For LiMnAsO4 (Pnma), we look for the share of Mn replaced by Fe that gives a formation energy of -1.411 eV/atom, to within 0.008 eV/atom. Each run is a PBE calculation in the unnamed code. Only the settings 0, 25, 50, 75 and 100 % are open to calculation, and no values in between can be tried.

At 0 %, the starting point, the result is -1.555 eV/atom. Starting at an end of the range gave a value that was too low. That leaves a single direction to search in, and the next choice is 50 %. It yields -1.470 eV/atom. By a straight-line estimate from the two latest runs, we need about 85 %. The closest setting is 75 %, which gives -1.429 eV/atom. We moved in the right direction, but too little. The next run, further on at 100 %, gives -1.388 eV/atom. The target of -1.411 eV/atom lies between the results for 75 % and 100 %, two neighbouring settings, but neither result is within the tolerance. The closer of the two is 75 %, with -1.429 eV/atom. A straight line between the two results reaches the target at about 86 %.

For reference, every run from the steps above is collected in the following table, in the order in which it was made.

```
share replaced (%)  formation energy (eV/atom)
0                                       -1.555
50                                      -1.470
75                                      -1.429
100                                     -1.388
```